Finding the biaxial strain in the (001) plane that gives Si3C5 (P-43m) a target density

Calculations with GFN1-xTB in tblite are used to find out at which biaxial strain in the (001) plane the density of Si3C5 (P-43m) equals 3.13 g/cm³, to within 0.01 g/cm³. Runs are available only at the following settings: -2.25, -1.5, -0.75 and 0 %.

Starting at 0 %, the calculation returns 3.10 g/cm³. The current result is too low. Since stretching a crystal usually lowers its density, the next setting is chosen on the side that corrects this, which is -1.5 %. It gives 3.16 g/cm³. A linear estimate from the last two results places the target near -0.75 %. The next run is therefore at -0.75 %, the closest setting available, and it gives 3.13 g/cm³. This value matches 3.13 g/cm³ within the tolerance, which ends the search.